Calculations with HSE06@PBE in GPAW are made one candidate at a time, to find which of 10 single layers has an ionisation energy of 5.95 eV, within 0.07 eV. The atoms sit where a prior relaxation with PBEsol placed them. Previous calculations supply the band gap for all of the candidates, collected here.

| candidate | band gap (eV) |
|---|---|
| Sb2TeSe2 | 1.14 |
| W3MoSe8 | 2.07 |
| As2O3 | 5.46 |
| WO2 | 2.25 |
| ZrHfO4 | 6.52 |
| WMo3S8 | 2.31 |
| In3Te2S | 2.49 |
| PbTe | 1.52 |
| As4SeS5 | 2.66 |
| In2Se5 | 1.97 |

Among single layers, a larger band gap has mostly gone together with a higher ionisation energy in earlier results, and that pattern guides the search. Starting with PbTe, the calculation gives 4.60 eV. Since the value is below the target, As4SeS5 follows, its band gap of 2.66 eV being larger. It returns 6.10 eV. A straight line through the last two results puts the target at a band gap of about 2.55 eV. Of the candidates left, In3Te2S comes nearest (2.49 eV), and it gives 6.05 eV. Since the value is above the target, WMo3S8 follows, its band gap of 2.31 eV being smaller. It returns 6.00 eV. This crystal fits, and the search ends here.